# Finding a suitable maximum zone-centre phonon frequency without LO shift among crystals with the spinel structure

The aim is to find, among 12 crystals with the spinel structure, a crystal whose maximum zone-centre phonon frequency without LO shift is 374.7 cm⁻¹ to within 20.0 cm⁻¹. Candidates were calculated one after another using PET-OMat-S in UPET.

The following table lists the bulk modulus of each candidate, taken from earlier calculations.

```
candidate  bulk modulus (GPa)
Cr2NiSe4                75.53
TiNi2O4                178.39
Cr2CdS4                 77.38
CaAl2S4                 70.23
Co2NiTe4                86.02
SiSn2O4                120.85
AlRu2O4                208.49
MnGa2O4                156.53
Mn2SiO4                160.87
HfFe2O4                138.49
ZrFe2O4                141.51
Al2CdS4                 79.76
```

Within crystals with the spinel structure, the bulk modulus and the maximum zone-centre phonon frequency without LO shift have mostly risen together in earlier results, those with a higher bulk modulus having a higher maximum zone-centre phonon frequency without LO shift. The next candidate is chosen accordingly.

The value obtained for ZrFe2O4, the starting candidate, is 711.4 cm⁻¹. As the result exceeds the target, the search moves to a lower bulk modulus. The next candidate, CaAl2S4 (70.23 GPa), yields 384.4 cm⁻¹. This crystal meets the target within the tolerance and is the one sought.